We asked at which thickness of a hydrogen-capped film with (10-11) faces the band gap of Si (P6_3/mmc) reaches 1.474 eV, to within 0.060 eV, and answered this with HSE06 calculations in VASP. Runs could be performed only at 4.4, 7.3, 10.3 and 13.2 Å.

Starting at 13.2 Å, we obtain 1.354 eV.

Because the first run was made at an extreme setting and its value came out too low, the search can move in one direction only. With 7.3 Å, the result is 1.761 eV.

Since the target falls between the values at 7.3 Å and 13.2 Å, we chose 10.3 Å, which lies between them. This gives 1.494 eV.

That result lies within the tolerance, so the search stops after three runs.